Screening crystals of space group F-43m for a target Young's modulus

The task is to pick out, among 10 crystals of space group F-43m, one with a Young's modulus of 98.1 GPa, within 2.0 GPa. Each candidate is calculated in turn with PET-OMAD-S in UPET.

The table below gathers the mean nearest-neighbour distance of each candidate, taken from earlier calculations.

```
candidate  mean nearest-neighbour distance (Å)
Al2AsP                                  2.3959
Na2LiPb                                 3.1815
Li2MgCd                                 2.8942
LiMgCdPd                                2.7760
Li2PtSb                                 2.7186
Li2AgSn                                 2.8057
Li2AgGe                                 2.6755
MoTeS                                   2.5135
TiNbMo2                                 2.7361
Li2AgPb                                 2.8730
```

Earlier results for crystals of space group F-43m offer a useful guide: among them, a larger mean nearest-neighbour distance mostly goes with a lower Young's modulus. That pattern shapes the choice of which candidate to try.

First in line is MoTeS, with a calculated Young's modulus of 43.3 GPa. Since the value is below the target, the search moves to a crystal with a smaller mean nearest-neighbour distance, namely Al2AsP (2.3959 Å), which gives 99.2 GPa. That falls inside the tolerance, so this is the crystal the search set out to find.